I tried to determine the biaxial strain in the (0001) plane at which BP (P6_3/mmc) reaches a minimum direct gap of 1.492 eV, allowing a deviation of 0.006 eV. All runs were done with B1WC in VASP 6.6.1. All structures were taken from an earlier relaxation with r2SCAN+rVV10. Only -1.5, -0.75, +0.75 and +1.5 % could be used as settings in my runs.

I began with a run at -1.5 %, which gave 1.403 eV.

The starting setting was already at the limit of the range, and the value was too low, so only one direction was left to search. The run with +0.75 % gave 1.490 eV. Since this lies within the tolerance, I took it as the final result and stopped.